The question is which of 9 crystals of space group I-4m2 has an effective electron mass of 0.40 mₑ, within 0.02 mₑ. The effective electron mass is calculated for one candidate at a time with SCAN in VASP 6.6.1.

Earlier calculations provide the band gap for all candidates. The table gives them.

| candidate | band gap (eV) |
|---|---|
| KAlF4 | 7.46 |
| KGaF4 | 6.09 |
| CsGaF4 | 6.47 |
| KInF4 | 4.82 |
| Al2InAs3 | 1.46 |
| Si2SnC3 | 1.40 |
| KScF4 | 6.44 |
| Si5Sn | 0.47 |
| Mg4CdO5 | 2.31 |

The choice of candidate follows a rule for crystals of space group I-4m2. In earlier results, a larger band gap mostly came with a larger effective electron mass.

The calculation for CsGaF4 comes first. Its effective electron mass is 0.60 mₑ.

The target is lower. Hence KGaF4 is tried, whose band gap is smaller at 6.09 eV. Its value is 0.66 mₑ.

The calculation for KGaF4 did not bring the target closer. Clearly the band gap does not decide alone. The search continues. Since the last result exceeded the target, Mg4CdO5 was tried next, as its band gap of 2.31 eV was smaller. It gave 0.40 mₑ.

With this result the search is complete after three runs. This crystal is the answer.